Searching crystals of space group Imm2 for a target Debye temperature

The question here is which of 9 crystals of space group Imm2 has a Debye temperature of 583.56 K, within 10.00 K, with the Debye temperature calculated for one candidate at a time at the MACE-MPA-0 level in MACE.

Previous calculations have established the mean nearest-neighbour distance for each candidate, and the table that follows gathers these results.

| candidate | mean nearest-neighbour distance (Å) |
|---|---|
| YScInN3 | 2.3092 |
| TiV2W3N6 | 2.1231 |
| Zr2HfTiNbN5 | 2.2038 |
| Zn5TeSe2S2 | 2.4543 |
| HfPtSe2S2 | 2.4934 |
| AlGaInAs3 | 2.5221 |
| Ti3Al8Mo | 2.6992 |
| HfTaWC3 | 2.2256 |
| GaIn4AsP4 | 2.5479 |

Earlier results for crystals of space group Imm2 point to a common trend: where the mean nearest-neighbour distance is larger, the Debye temperature is mostly lower. This relation guided the choice of candidates. The first candidate is HfTaWC3, whose Debye temperature comes out as 551.91 K. The value lies below the target, which points to a candidate whose mean nearest-neighbour distance is smaller. For Zr2HfTiNbN5, with 2.2038 Å, the result is 542.27 K. Against expectation, Zr2HfTiNbN5 takes the search further from the target, showing that the mean nearest-neighbour distance does not account for everything. Because the last value is too low, TiV2W3N6 is chosen next for its smaller mean nearest-neighbour distance of 2.1231 Å, yielding 583.17 K. As this result meets the target within the tolerance, this crystal is the one being looked for, and the search was complete after three runs.